At what strain along [0001] under uniaxial stress does the volume per atom of Si3N4 (P6_3/m) reach 10.600 Å³, within 0.010 Å³? Calculations with PBEsol in the unnamed code answer this. The choice of setting is limited to -2, -1, 0, +1 and +2 %.

The first run, at 0 %, gives 10.467 Å³. The value so far is too low. Since stretching a crystal usually gives it more volume, the next setting is +1 %. It gives 10.531 Å³. The linear estimate from the last two runs is about +2.1 %. We take +2 %, the nearest available, and obtain 10.594 Å³. This is within the tolerance. The search ends.

Below is every run so far, listed in order of execution.

\begin{tabular}{lr}
\hline
strain (\%) & volume per atom (Å³) \\
\hline
0 & 10.467 \\
1 & 10.531 \\
2 & 10.594 \\
\hline
\end{tabular}